We look for the biaxial strain in the (001) plane that brings the density of Al4SbAs3 (P-43m) to 3.71 g/cm³, with a tolerance of 0.01 g/cm³. The calculations use PBE as implemented in CP2K. Runs are only possible at the following settings: 0, +0.75, +1.5 and +2.25 %.

The search begins at 0 %, with a result of 3.74 g/cm³. It is well established that stretching a crystal usually lowers its density. With the current value too high, the sensible next choice is +0.75 %, and it yields 3.71 g/cm³. That is within the tolerance, so the search stops here.